Finding which of the 12 crystals of space group P-6m2 that contain carbon has a formation energy of 1.693 eV/atom, within 0.050 eV/atom, meant calculating the candidates one after the other, which I did with r2SCAN+rVV10 in VASP 6.6.1.

The mean atomic mass, which did not need calculating, is given for each candidate in the table below.

```
candidate  mean atomic mass (u)
HfSiC2                     57.6
GeSnC2                     53.8
SiSn2C                     69.4
SiSnC2                     42.7
SiPbC2                     64.8
GeSiC2                     31.2
Si2GeC                     35.2
TiSiC2                     25.0
GePbC2                     76.0
SiGe2C                     46.3
SiPb2C                    113.6
GeSn2C                     80.5
```

Among crystals of space group P-6m2 that contain carbon, a higher mean atomic mass has mostly gone with a higher formation energy in earlier results, which helped decide which candidate to try.

1. I started with HfSiC2, whose formation energy came out at 0.340 eV/atom.
2. This was too low, which called for a higher mean atomic mass. I chose SiPb2C at 113.6 u, and the result was 1.693 eV/atom.

That makes this crystal the one being looked for, and the search stops here.